The study seeks the strain along [100] under uniaxial stress at which AlIn5N6 (Cm) has a volume per atom of 14.629 Å³, within 0.006 Å³. We run PET-OMAD-S in UPET to find it. Runs are available at 0, +0.75, +1.5 and +2.25 % and at no other setting.

The search begins at 0 %, which gives 14.589 Å³. With the value too low, the study turns to the side that the physics favours, because stretching a crystal usually gives it more volume. It runs +1.5 % and obtains 14.671 Å³. From the last two runs, a linear estimate puts the target at about +0.73 %. The run at +0.75 %, the nearest available setting, returns 14.631 Å³. With this the search reaches 14.629 Å³ within the tolerance and stops.